**Control of the minimum direct gap of WTeS (P-3m1) through the number of layers**

Calculations with GPAW at the HSE06@PBE level were used to find the number of layers for which the minimum direct gap of WTeS (P-3m1) lies within 0.010 eV of 2.072 eV. The structures used here had previously been relaxed with PBE+D3(BJ). I could run the calculations only at the following settings: 1, 2, 3 and 5 layers.

My first calculation was made at 5 layers and gave 2.009 eV. At the extreme setting used first, the result came out too low. This left settings on one side only, and the following run, at 2 layers, gave 2.230 eV. With the target bracketed by 2 layers and 5 layers, I chose 3 layers, which lies in between, and obtained 2.066 eV. The result meets the target of 2.072 eV within the tolerance, which ended the search after three runs.